### A search of crystals of space group Pnma that contain selenium for a specified band gap

Using LDA in CP2K 2026.2, we compute the band gap of 10 crystals of space group Pnma that contain selenium one by one until a candidate reaches 0.569 eV within 0.030 eV. For each candidate, the volume per atom is known from earlier calculations, as the following table shows.

```
candidate  volume per atom (Å³)
BiSbSe3                   26.62
CuPSe                     18.71
In2Se3                    28.73
TiSe                      16.49
GaSbSe3                   25.93
As2Se3                    22.94
SbAsSe3                   24.60
Bi2Se3                    27.17
ScSbSe3                   22.81
FeSe                      13.22
```

The choice follows a trend from earlier results: among crystals of space group Pnma that contain selenium, a larger volume per atom mostly comes with a larger band gap.

CuPSe comes first, with a calculated band gap of 0.000 eV.

This is too low, so we turn to a crystal with a larger volume per atom: Bi2Se3, with a volume per atom of 27.17 Å³, gives 0.808 eV.

A straight line through the last two results puts the target at a volume per atom of about 24.67 Å³. Of the remaining candidates, SbAsSe3 comes closest (24.60 Å³) and gives 0.214 eV.

A linear estimate from the last two results places the target near a volume per atom of 26.14 Å³. The nearest remaining candidate, GaSbSe3 with 25.93 Å³, yields 0.556 eV.

This crystal is therefore the one we look for, and the search ends.